For Si3Ge4Sn (Amm2), I look for the biaxial strain in the (001) plane that brings the volume per atom to 23.2 Å³, with a tolerance of 0.1 Å³. Each run is a PBEsol calculation in VASP 6.6.1. The settings at which I am able to carry out runs are -1.2, 0, +1.2 and +2.4 %.

I begin at 0 %, which gives 22.9 Å³. My result is too low at this point. Since stretching a crystal usually gives it more volume, the next setting should be +2.4 %. It gives 23.5 Å³. The linear estimate from the last two runs puts the target at about +1.2 %. The nearest setting I can use is +1.2 %, and there I get 23.2 Å³. The result is close enough to the target, so I end the search after three runs.